At which biaxial strain in the (001) plane does the in-plane stress of SiGe3O8 (P2) reach -2.427 GPa, within 0.400 GPa? Calculations with PET-OMat-S in UPET 0.3.1 answer this. Calculations are available only at -1, -0.5, +0.5 and +1 %.

The first run, at -1 %, gives -4.589 GPa. The result so far was too low. Since more stretching needs more tensile stress, the next run used +0.5 %. It gave 2.123 GPa.

The last two runs define a straight line. It meets the target at about -0.52 %. The next run is at -0.5 %, the nearest setting. The result is -2.232 GPa. The target is reached at -0.5 %, with -2.232 GPa.